Choosing the pressure to tune the lattice parameter a of InAlN2 (R3m)

We searched for the pressure that brings the lattice parameter a of InAlN2 (R3m) to 3.305 Å within 0.002 Å, using PET-OMat-S in UPET. The possible settings are 0, 1.5, 3 and 6 GPa, and no others.

The run at 0 GPa comes first and gives 3.330 Å.

3 GPa is run next, because the value is too high and pressure usually shortens the lattice parameters. It gives 3.306 Å.

This lies close enough to the target of 3.305 Å, and the search is complete after two runs.